The question: at which biaxial strain in the (001) plane does the mean nearest-neighbour distance of CdTe (zinc blende) reach 2.8221 Å, within 0.0010 Å? Calculations with PET-OMAD-S in UPET 0.3.1 answer it. Only the settings -1.5, 0, +1.5 and +3 % are open to us.

We begin at 0 %. The result is 2.8129 Å.
At this point the value is too low. A known fact helps here: stretching a crystal usually moves its atoms apart. It points the search toward +3 %. The value for +3 % is 2.8305 Å.
Fitting a straight line to the last two runs gives about +1.6 %. So the next run is at +1.5 %. It gives 2.8219 Å.
This falls within the tolerance. No further runs are needed.